Among 10 crystals of three elements, we search for one with an effective hole mass of 2.106 mₑ within 0.090 mₑ, calculating each candidate separately with PBEsol in VASP.

Before starting, we collect the band gap of each candidate from earlier calculations in a table.

```
candidate           band gap (eV)
TiSi2O6 (C2)                 4.27
ScTaO4 (Cmmm)                2.54
SrMgO4 (P2_1/c)              2.61
Zn3CdSe8 (R-3)               0.64
B5SbAs4 (R3m)                0.56
Ni3WO6 (R3)                  0.45
YVO4 (I4_1/a)                2.72
Ca5As3H (P6_3/mcm)           0.35
Rb3KH4 (Pm-3m)               2.39
LiSe3I (P6_3)                1.29
```

To guide the choice, we use a trend from earlier results for crystals of three elements: those with a larger band gap mostly have a larger effective hole mass.

For Ni3WO6, the first candidate, the result is 1.977 mₑ.

As the value falls short of the target, the next candidate should have a larger band gap. This is Zn3CdSe8, at 0.64 eV, which gives 0.351 mₑ.

Contrary to expectation, Zn3CdSe8 takes us further from the target, a sign that band gap is not all that counts. We continue searching. To bring the value up, the next candidate has a larger band gap: YVO4 (2.72 eV). It returns 2.088 mₑ.

With this crystal the search ends after three runs.